The task is to pick from 13 crystals that contain zinc one whose volume per atom is 23.5 Å³, to within 0.7 Å³. I run PBE+D3 calculations in CP2K for one candidate after another.

The table lists the mean atomic mass, which I already have for all candidates.

```
candidate         structure  mean atomic mass (u)
Zn3P2                 Pn-3m                    52
ZnGeN2                 P3m1                    42
ZnTe            zinc blende                    96
Mg2ZnO3               P-3m1                    27
ZnSnN2                  R3m                    53
Zn2Cd2Te3S               Cm                    96
Zn2InCuSe4            I-42m                    78
LiZn                   R-3m                    36
ZnF2               fluorite                    34
Ba3Mg2ZnB3O9F3           R3                    36
Zn4Te3Se              P-4m2                    90
Zn2As3I                C2/c                    80
Zn4Se3S                  Cc                    66
```

In earlier results for crystals that contain zinc, the volume per atom is mostly larger when the mean atomic mass is higher. This tells me which candidate to try.

I begin with ZnSnN2 and get a volume per atom of 14.1 Å³. The result is below the target. Next I try Zn4Te3Se, whose mean atomic mass is higher (90 u), and obtain 27.2 Å³. Linear estimate: a mean atomic mass of about 80 u. Among the remaining crystals Zn2As3I is closest, with 80 u, and I find 23.7 Å³. The result is within the tolerance, so this is the crystal I wanted.